## Finding the biaxial strain in the (100) plane that gives Ti2VC3 (Immm) a wanted density

Here we search for the biaxial strain in the (100) plane that gives Ti2VC3 (Immm) a density of 5.38 g/cm³, within 0.01 g/cm³, using PBEsol in VASP. Only the settings -1, -0.5, 0, +0.5 and +1 % are available for runs.

The first run, at 0 %, gives 5.34 g/cm³. The current value is too low. Since stretching a crystal usually lowers its density, we choose -1 %, and the result is 5.42 g/cm³. A linear estimate from the last two runs points to about -0.50 %, so we run at -0.5 %, the closest setting, and get 5.38 g/cm³. The result is within the tolerance, so no more runs are needed. The search took three runs.